Aim: to find the strain along the line at right angles to a shortest lattice vector under uniaxial stress at which the band gap of WMoS4 (single layer) reaches 1.740 eV, within 0.009 eV. Method: PBEsol calculations in ABINIT 10.8.3. Calculations can be carried out at the following settings only: 0, +1, +2 and +3 %.

The first run is made at 0 % and gives 1.816 eV. The first run used an end setting of the range and its result was too high, so only settings on one side remain. The next is +2 %, which gives 1.738 eV. This meets the target of 1.740 eV within the tolerance, and the search stops here.